The question here is what biaxial strain in the (110) plane brings the volume per atom of CdS (zinc blende) to 25.53 Å³, to within 0.03 Å³. Calculations with PBE in GPAW answer it. For this check, the available settings are -1.5, -1, -0.5 and 0 %, so the answer has to come from one of those.

The first calculation, at -1 %, gives 25.61 Å³.
The value so far is too high. Since stretching a crystal usually gives it more volume, the next run goes to -1.5 %, which gives 25.48 Å³.
The target of 25.53 Å³ lies between the results for -1.5 % and -1 %, which are neighbouring settings, but neither result is within the tolerance. The closest is -1.5 %, with 25.48 Å³. A straight line between the two results reaches the target at about -1.31 %.